To find which of 14 crystals of space group P3m1 that contain oxygen reaches an elastic constant C12 of 122.75 GPa within 2.00 GPa, the candidates are calculated in turn with MACE-MPA-0 in MACE. Before the search begins, the volume per atom of each candidate is taken from earlier calculations and listed in the table that follows.

| candidate | volume per atom (Å³) |
|---|---|
| MgCd2CuO4 | 14.383 |
| CaZn3O4 | 13.766 |
| CaTiSO2 | 14.167 |
| MgZn8CdO10 | 12.791 |
| Zn2HgO3 | 14.177 |
| Zn3CuO4 | 12.272 |
| MgCd2SnO4 | 15.992 |
| ZnCd2SnO4 | 16.187 |
| ZrHfTaO6 | 10.894 |
| MgZn2GeO4 | 13.428 |
| NbAlCO | 12.601 |
| CdCu7O8 | 12.144 |
| MgZn3Cd2O6 | 13.792 |
| CdCu3O4 | 12.796 |

For crystals of space group P3m1 that contain oxygen, earlier results indicate that the elastic constant C12 is mostly lower where the volume per atom is larger. The search uses this to decide which candidate to try.

The first candidate is MgZn3Cd2O6, with a calculated elastic constant C12 of 83.04 GPa. Because the value is too low, the search turns to CdCu7O8, which has a smaller volume per atom (12.144 Å³). The calculation gives 123.24 GPa. This value matches 122.75 GPa within the tolerance, so this crystal is the one that was looked for.